We search for the pressure that sets the band gap of TiO2 (C2/m) to 4.404 eV within 0.006 eV. Each run uses HSE06 in the unnamed plane-wave code. The crystal structures were relaxed beforehand with PBE. Calculations are available only at 0, 2, 4 and 6 GPa.

At 0 GPa, the first calculation yields 4.296 eV. Starting from the end of the range gives a value that falls short of the target. All remaining settings lie on one side. The next choice is 4 GPa, giving 4.370 eV.

A linear estimate places the target near 5.8 GPa. The closest available setting is 6 GPa. The run gives 4.407 eV. With this result inside the tolerance, the search stops.